# NbW (Amm2): finding the strain along [001] under uniaxial stress that gives the wanted transverse strain

Using r2SCAN in VASP 6.6.1, I searched for the strain along [001] under uniaxial stress at which NbW (Amm2) has a transverse strain of −0.6 %, within 0.1 %. As for the grid, it covers -1.6, -0.8, +0.8 and +1.6 % and nothing in between, since no other settings could be run.

First try: −0.8 %, which gives 0.3 %.

So far the result is too high, and a crystal that is stretched in one direction usually shrinks across it. That points to +1.6 %, and running it gave −0.6 %.

That is within tolerance of the target, so the search stops here.